Which of 11 crystals of space group C2 that contain phosphorus has a shear modulus of 42 GPa within 4 GPa? The shear modulus is calculated with PET-OMat-S in UPET 0.3.1, one candidate at a time.

The table lists the formation energy of each candidate from previous calculations.

```
candidate     formation energy (eV/atom)
TaNbP2                             -0.95
Cd2Ge2Bi3P                          0.11
Zn2Pb2As3P                         -0.03
Co6AsP                             -0.18
In4SbAsP2                          -0.17
TaNb3P4                            -0.97
Zn2Ge2SbP3                         -0.13
Zn2Ge2As3P                         -0.17
Mg2Si2AsP3                         -0.40
NbCrP8                             -0.29
Cd2Ge2Bi2AsP                        0.08
```

For crystals of space group C2 that contain phosphorus, earlier results indicate that the shear modulus is mostly lower where the formation energy is higher. This guides the choice.

The search begins with Co6AsP, with a shear modulus of 52 GPa. Since the result is too high, we turn to a higher formation energy and take Zn2Pb2As3P (-0.03 eV/atom). It gives 25 GPa. A straight line through the last two points gives a formation energy of about -0.12 eV/atom. We take Zn2Ge2SbP3, whose formation energy of -0.13 eV/atom is nearest among those left, and obtain 40 GPa. This is the crystal sought, and the search ends.